Searching crystals of space group P4/mmm for a target elastic constant C44

We screened 10 crystals of space group P4/mmm for an elastic constant C44 of 73.70 GPa, within 4.00 GPa, by calculating one candidate at a time with MACE-MPA-0 in MACE.

Values of the volume per atom from earlier calculations were available for all candidates and are given below.

| candidate | volume per atom (Å³) |
|---|---|
| Mn2Ni9Pt | 11.703 |
| MnFe2Co9 | 11.265 |
| La2Al8Mo | 20.941 |
| Cs2BrCl | 39.573 |
| Ba2NbBiO6 | 16.379 |
| CaSn2PbO6 | 13.665 |
| Cs2SnPbCl6 | 36.897 |
| V5Mo3 | 14.326 |
| MgZnNiAu | 15.249 |
| SrCa2BiP | 32.286 |

Earlier results for crystals of space group P4/mmm showed that those with a larger volume per atom mostly had a lower elastic constant C44. This trend guided the choice of candidates. The search started with SrCa2BiP and obtained 0.59 GPa. Since the value fell short of the target, the next candidate was chosen with a smaller volume per atom. The calculation for V5Mo3 (14.326 Å³) yielded 29.71 GPa. The value lay below the target, and the search moved to a smaller volume per atom. The candidate MnFe2Co9, with a volume per atom of 11.265 Å³, gave 110.29 GPa. Drawing a straight line through the last two results gave an estimated volume per atom of about 12.655 Å³. The closest remaining candidate was Mn2Ni9Pt, with 11.703 Å³, which gave 123.08 GPa. The result for Mn2Ni9Pt moved away from the target, contrary to the rule of thumb, so the volume per atom did not determine the outcome alone. The search continued. As the result was too high, CaSn2PbO6 followed, with a larger volume per atom of 13.665 Å³. It gave 71.85 GPa. This value fell within the tolerance, so the crystal was accepted and the search was concluded.